Using r2SCAN in GPAW, we look through 13 films that contain indium one by one for an ionisation energy of 5.701 eV, within 0.070 eV. Structures were not relaxed in these runs but taken from a prior relaxation with PBEsol.

Earlier calculations provide the band gap for every candidate, shown here.

| candidate | crystal structure | film | band gap (eV) |
|---|---|---|---|
| NaInI2(010) | – | 12 Å, Na at the surface | 1.62 |
| GaInAsP(11-20) | P3m1 | 8.1 Å | 1.73 |
| Al2GaIn2P5(010) | Cm | 6.0 Å | 0.83 |
| Al2GaInP4(010) | Cm | 7.9 Å | 1.67 |
| KInI2(010) | – | 12 Å, K at the surface | 1.57 |
| Ga4InAs5(100) | I-4 | 4.6 Å | 0.69 |
| GaInTe2(11-20) | R-3m | 4.2 Å | 0.60 |
| InCl(001) | – | 9 Å, In at the surface | 1.92 |
| Al5InAs6(010) | Cm | 12.2 Å | 1.29 |
| InP(110) | zinc blende | 6.2 Å | 0.81 |
| Ga2InAs2P(11-20) | P3m1 | 4.0 Å | 2.00 |
| RbInBr4(010) | P2_1/c | 10.8 Å | 2.86 |
| GaInP2(11-20) | R3m | 4.0 Å | 2.13 |

Among films that contain indium, a larger band gap has mostly gone with a higher ionisation energy in earlier results. We use this to choose the next candidate.

1. For GaInTe2(11-20), the first candidate, the calculated ionisation energy is 5.360 eV.
2. The result is too low. Choosing a larger band gap, we take Al2GaIn2P5(010), whose band gap is 0.83 eV, and get 5.694 eV.

This crystal is the one sought, which ends the search after two runs.